Sought among 15 films that contain sulfur: an electron affinity of 1.56 eV, within 0.09 eV. Candidates are calculated one at a time with r2SCAN in the unnamed code.

From previous calculations, the candidates have the following band gaps:

```json
[
  {"candidate": "CdHgS2(100)", "crystal structure": "Pna2_1", "film": "10.8 Å", "band gap (eV)": 1.300},
  {"candidate": "AgGaS2(110)", "crystal structure": "I-42d", "film": "10.0 Å", "band gap (eV)": 2.108},
  {"candidate": "BaSrZn2S2O2(010)", "crystal structure": "Amm2", "film": "9.6 Å", "band gap (eV)": 2.444},
  {"candidate": "Cd2HgSeS2(010)", "crystal structure": "Cm", "film": "6.2 Å", "band gap (eV)": 1.694},
  {"candidate": "ZnCd2Hg2S5(010)", "crystal structure": "Cm", "film": "8.1 Å", "band gap (eV)": 1.658},
  {"candidate": "Pb3Se2S(010)", "crystal structure": "Immm", "film": "6.0 Å", "band gap (eV)": 1.789},
  {"candidate": "Cu2GeS3(100)", "crystal structure": "Imm2", "film": "7.5 Å", "band gap (eV)": 0.333},
  {"candidate": "Ga2Ag2TeS3(110)", "crystal structure": "–", "film": "8 Å, Te at the surface", "band gap (eV)": 2.120},
  {"candidate": "Zn2BeSe2S(11-20)", "crystal structure": "P3m1", "film": "9.5 Å", "band gap (eV)": 2.812},
  {"candidate": "Mg2InCuS4(100)", "crystal structure": "I-42m", "film": "5.6 Å", "band gap (eV)": 1.215},
  {"candidate": "KCSN(010)", "crystal structure": "Pbcm", "film": "13.1 Å", "band gap (eV)": 4.637},
  {"candidate": "GeSnSeS(11-20)", "crystal structure": "R3m", "film": "4.0 Å", "band gap (eV)": 1.375},
  {"candidate": "SrAlGaS4(100)", "crystal structure": "P4/nbm", "film": "11.0 Å", "band gap (eV)": 3.295},
  {"candidate": "ZnCd2Se2S(100)", "crystal structure": "I-4m2", "film": "6.3 Å", "band gap (eV)": 1.994},
  {"candidate": "Cd2SeS(110)", "crystal structure": "I-42d", "film": "4.2 Å", "band gap (eV)": 2.389}
]
```

The search is guided by earlier results for films that contain sulfur: where the band gap is larger, the electron affinity is mostly smaller.

Starting with BaSrZn2S2O2(010): electron affinity 2.38 eV.

The value is above the target, so the next candidate has a larger band gap. This is SrAlGaS4(100) (3.295 eV), which gives 3.38 eV.

The result for SrAlGaS4(100) runs against the rule of thumb, showing that more than band gap matters. The search continues. To lower the result, a candidate with a larger band gap is selected: KCSN(010) (4.637 eV), giving 1.56 eV.

Match found after three runs: this crystal meets 1.56 eV within tolerance.